Calculations with PBE0 in the unnamed code search 12 crystals of two elements for a minimum direct gap of 8.302 eV, within 0.200 eV, one candidate at a time. All calculations start from structures that PBEsol had already relaxed.

The known mean atomic mass of the candidates is collected in the following table.

| candidate | structure | mean atomic mass (u) |
|---|---|---|
| MoO3 | P2_1/c | 35.99 |
| SiO2 | P6_222 | 20.03 |
| MgO | P6_3/mmc | 20.15 |
| MgO | rock salt | 20.15 |
| Sc2O3 | Ia-3 | 27.58 |
| WS3 | P4/ncc | 70.00 |
| ZnS | NiAs type | 48.72 |
| SnO2 | rutile | 50.24 |
| Cu2Se | Pn-3m | 68.69 |
| BaH2 | Pnma | 46.45 |
| Lu2O3 | Ia-3 | 79.59 |
| La2O3 | P-3m1 | 65.16 |

Earlier results indicate that, within crystals of two elements, the minimum direct gap is mostly smaller where the mean atomic mass is higher. This trend guides the selection.

For the first candidate, Lu2O3, the calculation gives 6.128 eV. The value lies below the target, and SnO2, with a lower mean atomic mass of 50.24 u, comes next. The calculation yields 3.459 eV. Contrary to the rule of thumb, SnO2 takes the result further from the target. The mean atomic mass evidently does not decide everything, and we continue. To raise the result, the next candidate is SiO2, whose mean atomic mass of 20.03 u is lower. It gives 8.368 eV. This crystal fits the target of 8.302 eV, and the search concludes after three runs in total.